For MgZnO2 (Cm), the biaxial strain in the (010) plane yielding a band gap of 1.80 eV to within 0.01 eV is sought. LDA calculations with GPAW 26.7.0 are used for this purpose. Structural relaxation was performed separately, using PBEsol, before the properties were computed. Runs could be performed at -1, 0, +1 and +2 % only.

The first run, at 0 %, gives 1.74 eV. As this value lies below the target and the direction of change is not yet known, a second run is performed at -1 %, giving 1.81 eV.

With this value, the target of 1.80 eV is reached within the tolerance after two runs, and the search was stopped. If the runs are interpolated, exactly 1.80 eV is reached at about -0.86 %.